Among 12 crystals that contain oxygen, one with a maximum atomic spin moment of 0.820 μB to within 0.200 μB is sought. Each candidate in turn is calculated with r2SCAN in GPAW. All structures used here had first been relaxed with PBEsol. For each candidate the density of states near the Fermi level is already known from earlier work of this kind and appears in the table that follows.

```
candidate,structure,DOS within 0.2 eV of the Fermi level (states/eV per atom)
LaFeO3,R-3c,0.327
BiFeO3,R3c,0.286
NbFeSn2O6,P4/mmm,0.107
SrFeO3,cubic perovskite,0.171
FeRuO3,R3c,0.443
BaYFeCuO5,P4mm,0.118
Ce2O3,P-3m1,1.866
GaCuO2,P-6m2,0.572
TiTaO4,Cmmm,0.449
NiO,zinc blende,0.722
CdCu2SnO4,P-3m1,0.550
BaYMnCuO5,P4mm,0.215
```

Earlier results for crystals that contain oxygen show that those with a higher density of states near the Fermi level mostly have a smaller maximum atomic spin moment. This relation guides the choice among the candidates.

NiO is taken first, with a result of 1.631 μB. The value exceeds the target, so the search moves to a higher density of states near the Fermi level, taking Ce2O3 (1.866 states/eV per atom). Its result is 0.823 μB. After two runs, Ce2O3 is found to meet the target, with 0.823 μB.